For SiC (wurtzite), we search for the pressure that brings the volume per atom to 9.77 Å³, accepting any result within 0.04 Å³. All runs use PBEsol in GPAW. Runs are available at 0, 5, 10, 15 and 20 GPa and at no other settings.

At 0 GPa, the starting point, the calculation yields 10.40 Å³. The value obtained so far is too high. Since pressure lowers the volume per atom, the next run uses 5 GPa, which gives 10.17 Å³. The linear estimate from the last two runs is about 13.7 GPa. The nearest setting we can use is 15 GPa, and it gives 9.79 Å³. This is within the tolerance, so the search is complete.

All runs discussed so far are collected in the following table, in the order they were carried out.

\begin{tabular}{lr}
\hline
pressure (GPa) & volume per atom (Å³) \\
\hline
0 & 10.40 \\
5 & 10.17 \\
15 & 9.79 \\
\hline
\end{tabular}